Question: which of 14 crystals that contain nitrogen has a volume per atom of 17.116 Å³, within 0.400 Å³? The volume per atom is calculated with HSE03 in the unnamed plane-wave code, one candidate at a time. The mean atomic mass of each candidate is already known:

```
candidate         mean atomic mass (u)
HfTi2N (Cmmm)                    72.06
InCd2N (R-3m)                    88.41
CuCSN (R3m)                      30.41
HfW2N (Cmmm)                    140.04
Zr3HfCN3 (Pm-3m)                 63.27
InCu2N (R-3m)                    63.98
Zn2InN (R-3m)                    64.90
Cu2AgC3S3N3 (Cm)                 34.10
Mg2InN (R-3m)                    44.36
CuAg2C3S3N3 (Cm)                 37.79
HfTa3CN3 (Pm-3m)                 96.92
AgCSN (R3m)                      41.49
HfNb3CN3 (Pm-3m)                 63.91
HfMo2N (Cmmm)                    96.10
```

Earlier results for crystals that contain nitrogen show that a higher mean atomic mass mostly goes with a smaller volume per atom, which guides the choice.

The search starts with HfW2N, which gives 14.552 Å³.

Since the result falls short of the target, the next candidate is chosen with a lower mean atomic mass. This is HfTa3CN3, with a mean atomic mass of 96.92 u, and its calculation yields 10.890 Å³.

Moving away from the target, HfTa3CN3 shows that mean atomic mass is not the only factor. The search goes on. To go up, the next choice is Mg2InN, whose mean atomic mass of 44.36 u is lower. It gives 17.127 Å³.

This crystal is the one the search was looking for.